**Search over biaxial strain in the (0001) plane for a chosen minimum direct gap in Si3Ge (R3m)**

Search over the biaxial strain in the (0001) plane for Si3Ge (R3m), target minimum direct gap 2.01 eV, tolerance 0.03 eV. Method HSE06, program VASP 6.6.1. The crystal structures were relaxed beforehand with PBE. Runs can be set up at -3, -1.5, 0, +1.5 and +3 %. Intermediate settings are not possible.

At +3 % the first run gives 1.00 eV. The starting setting was the end of the available range, and its value was too low. The search can move in one direction only. Next: 0 %, giving 1.74 eV. A straight line through the last two runs reaches the target at about -1.1 %. Nearest available setting -1.5 %: 1.96 eV. The step was in the right direction but fell short. At -3 % the result is 2.09 eV. Search ended without a match. The results for -3 % and -1.5 %, which are neighbouring settings, lie on either side of 2.01 eV, both outside tolerance. -1.5 % is closest at 1.96 eV. Interpolated setting for the target: about -2.1 %.